We look for a crystal with an effective hole mass of 0.23 mₑ, give or take 0.01 mₑ, among 8 crystals that contain indium. Each candidate is calculated in turn with PBE+D3 in CP2K. The crystal structures had been relaxed with PBEsol before these calculations. For each candidate, the band gap from earlier calculations is listed here.

```
candidate	structure	band gap (eV)
AlIn5P6	Cm	0.990
Al4GaInP6	C222	1.662
Al4Ga3InAs2P6	Pm	1.262
Al5In2Sb7	I-4m2	0.909
AlGaIn2O6	P-6m2	1.851
Al3GaIn3P7	R3m	1.011
Al4GaIn3As2P6	Pm	0.953
Al5In2P7	I-4m2	1.488
```

To choose among the candidates, we relied on a trend seen in earlier results for crystals that contain indium: a larger band gap mostly comes with a larger effective hole mass.

1. The search begins with Al4GaInP6. Its effective hole mass is 0.30 mₑ.
2. The result is above the target. We therefore pick Al5In2P7, whose band gap is smaller at 1.488 eV, and obtain 0.33 mₑ.
3. Against expectation, Al5In2P7 took us further from the target. The band gap is clearly not the only factor, so we keep searching. Since the value is too high, the next choice is Al4Ga3InAs2P6, with a smaller band gap of 1.262 eV. Its result is 0.23 mₑ.

Since this crystal meets the target, we stop here.